At which strain along [1-100] under uniaxial stress does the mean nearest-neighbour distance of GaS (P6_3/mmc) reach 2.3423 Å, within 0.0003 Å? Calculations with PBE+D3(BJ) in VASP 6.6.1 answer this. Calculations are available only at the following settings: -1.5, -0.75, 0, +0.75 and +1.5 %.

We start at 0 % and obtain 2.3403 Å.

The value so far is too low. Since stretching a crystal usually moves its atoms apart, the next run moves to +0.75 %, which gives 2.3414 Å.

From the last two runs, a linear estimate gives about +1.36 %. The closest available setting, +1.5 %, yields 2.3430 Å.

No available setting reaches the tolerance. The results for +0.75 % and +1.5 %, which are neighbours, lie on either side of the target of 2.3423 Å. Choosing the closer one gives +1.5 % with 2.3430 Å. On a straight line between them the target lies at about +1.17 %.